Here 13 crystals that contain germanium are screened for a band gap of 5.835 eV, with a tolerance of 0.100 eV, by calculating one candidate after the other with HSE06 in VASP. Before these calculations, all structures had been relaxed with r2SCAN. The table below gives the mean atomic mass of each candidate, which is already available.

| candidate | mean atomic mass (u) |
|---|---|
| Cu2GeTe3 (Imm2) | 97.09 |
| Cd2Ge2N3Cl3 (R3) | 51.85 |
| Si5Ge6Sn (P3m1) | 57.91 |
| Mg2Ag4GeSnSe8 (C2) | 81.45 |
| MoSiGe (P3_212) | 65.55 |
| Si3Ge12Sn (Pm) | 67.16 |
| GeSnP2 (I-42d) | 63.32 |
| GeSn3Se4 (P4/mmm) | 93.08 |
| MgGeSb2 (R-3m) | 85.11 |
| ZrGeO4 (I4_1/a) | 37.98 |
| CaCu2GeTe4 (I-42m) | 93.77 |
| ZrZn4SiGeSnN8 (P1) | 42.76 |
| Sc3Ge2BiTe8 (Pm) | 107.85 |

Earlier results for crystals that contain germanium show that those with a higher mean atomic mass mostly have a smaller band gap, which helps guide the choice of the next candidate.

The search begins with GeSnP2, for which the band gap is 0.000 eV. That is too low, so the next candidate should have a mean atomic mass that is lower: ZrGeO4, with 37.98 u. It gives 5.802 eV. Since this meets the target value 5.835 eV, the search is finished.